## Finding the pressure that gives K2TeBrF6 (Fm-3m) its wanted mean nearest-neighbour distance

This search targets a mean nearest-neighbour distance of 2.397 Å, within 0.003 Å, for K2TeBrF6 (Fm-3m). The variable is the pressure, and PBEsol calculations in Quantum ESPRESSO 7.5 supply each value. Only the settings 0, 1, 2, 3 and 4 GPa enter the calculations, so the answer must come from among them.

We begin at 0 GPa and obtain 2.422 Å. The value so far is too high. Since pressure usually brings the atoms closer together, the search moves to 1 GPa, which gives 2.399 Å. The value now falls within the tolerance, which ends the search after two runs.